The effective hole mass as a selection criterion for crystals of two elements

The effective hole mass is to be calculated with r2SCAN in Quantum ESPRESSO 7.5, one crystal at a time, until one of 11 crystals of two elements is found with a value of 1.4 mₑ, within 0.1 mₑ. The geometries come from a prior relaxation with PBEsol, a method other than the one used for the properties.

The following values of band gap come from earlier calculations on the candidates.

| candidate | structure | band gap (eV) |
|---|---|---|
| SrS | rock salt | 2.89 |
| SiO2 | P4_12_12 | 6.15 |
| NaCl | rock salt | 5.94 |
| SiO2 | I-42d | 6.37 |
| AlN | wurtzite | 4.67 |
| AlP | zinc blende | 1.90 |
| Ba5P4 | Pnma | 1.16 |
| CdS | wurtzite | 1.52 |
| TiO2 | P4_2/mnm | 2.37 |
| MgO | rock salt | 5.49 |
| HfO2 | P4_2/nmc | 4.78 |

For crystals of two elements, earlier results suggest that the band gap and the effective hole mass mostly rise together. Candidates with a larger band gap are therefore expected to have a larger effective hole mass.

We start with AlP. Its effective hole mass comes out as 0.4 mₑ.

Because the last result falls short of the target, AlN is taken next for its larger band gap of 4.67 eV. Its result is 0.7 mₑ.

The value is too low. We move to a larger band gap and take SiO2 (P4_12_12) (6.15 eV), which gives 1.8 mₑ.

The straight line through the two latest results reaches the target at a band gap near 5.61 eV, so MgO, at 5.49 eV the nearest remaining choice, is calculated next. It gives 0.9 mₑ.

A linear estimate from the last two results places the target near a band gap of 5.86 eV. The closest remaining candidate is NaCl, with 5.94 eV, which yields 1.3 mₑ.

This crystal is the one that was looked for, so the search ends here.